For AgInTe2 (chalcopyrite), the uniaxial strain along x giving an energy above the undeformed crystal of 3.1 meV/atom within 0.2 meV/atom is located by calculations with PBEsol in the unnamed code. Calculations are available only at the following settings: -3, -2.25, -1.5 and -0.75 %.

At -1.5 %, the first run yields 1.3 meV/atom.

It is known that the energy rises as the crystal is deformed further. As the value was too low, the search moved to -3 %, and the result was 5.3 meV/atom.

Since the results at -3 % and -1.5 % bracket the target, a run is made at -2.25 %, which lies between them. It gives 3.0 meV/atom.

This lies within the tolerance of the target value, and the search ends here.